The task is to find the pressure at which the mean nearest-neighbour distance of Ga2O3 (Ia-3) reaches 1.923 Å, within 0.003 Å. We answer this with GFN1-xTB calculations in tblite. The workflow can run calculations only at 0, 5, 10 and 20 GPa.

We start at 0 GPa and obtain 1.949 Å. The next run uses 10 GPa. It was chosen because the value so far is too high and because pressure usually brings the atoms closer together. The result is 1.913 Å.

Fitting a straight line to the last two runs places the target at about 7.2 GPa. We take 5 GPa, the nearest available setting, which yields 1.925 Å. With that, the target is reached within the tolerance and the workflow stops.